For ZnSe (wurtzite), we want to find the biaxial strain in the (10-10) plane at which the mean nearest-neighbour distance comes to 2.4362 Å, within 0.0020 Å. We answer this with calculations using Stillinger-Weber in LAMMPS. Before we look for an answer, keep in mind that calculations can only be run at a fixed set of settings, namely -2.4, -1.2, 0, +1.2 and +2.4 %.

Our first calculation is at 0 %, and the result is 2.4547 Å.

The value so far is too high. We know that stretching a crystal usually moves its atoms apart, so the next setting should lie on the side this points to. We try -2.4 %, which gives 2.4191 Å.

If we draw a straight line through the last two results, it meets the target at roughly -1.2 %. We take the closest available setting, -1.2 %, and get 2.4365 Å.

This is within the tolerance, so we stop. In total the search needed three runs.

For reference, here are all the runs from this example, listed in the order they were made.

```
strain (%),mean nearest-neighbour distance (Å)
0,2.4547
-2.4,2.4191
-1.2,2.4365
```